I want the pressure that brings the mean nearest-neighbour distance of K3LiO2 (Pn-3m) to 2.52 Å, within 0.01 Å, and I find it through r2SCAN calculations in VASP. The workflow only runs at a fixed set of settings, so I can choose among 0, 4, 8, 12 and 16 GPa and no other values.

The run at 12 GPa comes first and gives 2.48 Å.

The value so far is too low. Since pressure usually brings the atoms closer together, I moved to 8 GPa, which gave 2.52 Å.

The value is within the tolerance, which completes the search in two runs.